Among 11 bismuth-doped crystals, one with a substitution energy of 7.20 eV (within 0.30 eV) is sought. Candidates are calculated one after the other with r2SCAN+rVV10 in the unnamed code. Earlier calculations provide distance to the site's neighbours for all candidates, as summarised below.

| candidate | crystal structure | defect | mean distance to neighbours (Å) |
|---|---|---|---|
| SnSb2Te4 | R-3m | Bi-doped, cell of 28 atoms | 3.153 |
| ZnAg2I4 | Pmn2_1 | Bi-doped, cell of 28 atoms | 3.148 |
| Cu2ZnSnS4 | I-42m | Bi-doped, cell of 32 atoms | 2.665 |
| LaAlO3 | R-3c | Bi-doped, cell of 40 atoms | 2.221 |
| PdGeS3 | C2/m | Bi-doped, cell of 30 atoms | 2.619 |
| GeSe2 | I-42d | Bi-doped, cell of 48 atoms | 2.718 |
| NbC | rock salt | Bi-doped, cell of 32 atoms | 2.342 |
| Sb2TeSe2 | R3m | Bi-doped, cell of 35 atoms | 2.956 |
| HgSe | zinc blende | Bi-doped, cell of 32 atoms | 2.778 |
| GeSe | Pnma | Bi-doped, cell of 32 atoms | 2.795 |
| ZnTe | wurtzite | Bi-doped, cell of 36 atoms | 3.045 |

Earlier results for bismuth-doped crystals indicate that those with a larger distance to the site's neighbours mostly have a lower substitution energy, and the choice was guided by this.

For Bi-doped SnSb2Te4, taken as the first candidate, 0.67 eV is obtained.

The value is too low. A candidate with a smaller distance to the site's neighbours, Bi-doped PdGeS3 at 2.619 Å, was calculated next and yields 1.70 eV.

As the result is below the target, Bi-doped LaAlO3 was chosen next for its smaller distance to the site's neighbours (2.221 Å). This gives 9.48 eV.

From a straight line through the two most recent results, a distance to the site's neighbours of about 2.338 Å is expected to meet the target. Bi-doped NbC, with 2.342 Å, is nearest among those left and yields 7.39 eV.

This is therefore the crystal that was being looked for, with the target of 7.20 eV met within tolerance.